Searching crystals of space group P2_1/c that contain phosphorus for a target band gap

The aim is to find, among 9 crystals of space group P2_1/c that contain phosphorus, one with a band gap of 0.708 eV to within 0.100 eV. I compute the band gap for one candidate at a time using PBEsol in the unnamed code.

Earlier calculations give the volume per atom for each candidate, as summarised below.

| candidate | volume per atom (Å³) |
|---|---|
| HgP4 | 20.83 |
| MgInPO5 | 12.85 |
| RuPSe | 16.04 |
| MgAlPO5 | 12.50 |
| CdP4 | 20.07 |
| CuP2 | 15.59 |
| RhP2 | 14.80 |
| ZnP4 | 17.75 |
| AgP2 | 18.26 |

Since earlier results for crystals of space group P2_1/c that contain phosphorus mostly pair a larger volume per atom with a smaller band gap, I use the volume per atom to pick which candidate to try.

A first calculation for MgInPO5 yields 2.903 eV.

Too high. A crystal with a larger volume per atom comes next, namely RuPSe at 16.04 Å³, which gives 0.313 eV.

The last two results, joined by a straight line, place the target at a volume per atom of roughly 15.55 Å³. I take CuP2, whose volume per atom of 15.59 Å³ is closest, and obtain 0.742 eV.

The calculation for CuP2 gives 0.742 eV and thus meets the target. In total, I needed three runs.